Which of 8 crystals of space group Aem2 has a volume per atom of 13.2 Å³, within 0.7 Å³? We calculate the volume per atom one candidate at a time with MACE-MPA-0 in MACE. Each candidate's mean atomic mass is already available, as shown below.

```
candidate     mean atomic mass (u)
In2CdSe4                      94.0
GaInAs2                       83.6
TiZnCu2Te4                    93.8
LaMgAlO4                      36.3
LaYMgO4                       45.2
Mg2ZnHgTe3Se                  97.0
ScAlGaBN4                     26.1
MgAg2GeSe4                    78.6
```

Among crystals of space group Aem2, a higher mean atomic mass has mostly gone with a larger volume per atom in earlier results. We use this to pick candidates.

We start with GaInAs2, which gives 26.7 Å³. The value is above the target. The next candidate should have a lower mean atomic mass. LaMgAlO4 has 36.3 u, and it gives 13.6 Å³. With this result the crystal meets the target of 13.2 Å³, and we stop after two runs.